The aim here is to find the pressure at which TaV2BiO10 (Pm) has a band gap of 0.20 eV, within 0.01 eV, using PBE calculations in GPAW. No intermediate settings are available, as runs are limited to 0, 2, 4 and 6 GPa.

Starting at 6 GPa gives a value of 0.31 eV.

The first run used a setting at the end of the available range, and its result was too high. Only settings on one side therefore remain, and the next to try is 2 GPa, which gives 0.20 eV.

As this falls within the tolerance, the search is complete after two runs.